### Finding the biaxial strain in the (111) plane that gives Cu3AsS4 (P-43m) its wanted volume per atom

We ask at which biaxial strain in the (111) plane the volume per atom of Cu3AsS4 (P-43m) reaches 18.656 Å³, within 0.040 Å³, and answer this with calculations using PET-MAD-S 1.6 in UPET. Only the settings 0, +1, +2 and +3 % enter the calculations, so the answer must come from among them.

At 0 %, the first calculation yields 18.189 Å³.

The value so far is too low. Since stretching a crystal usually gives it more volume, the search moves to +1 %, which gives 18.430 Å³.

The linear estimate from the last two runs points to about +1.9 %. We run the nearest available setting, +2 %, and obtain 18.664 Å³.

This meets the target of 18.656 Å³ within the tolerance, so no further runs are needed.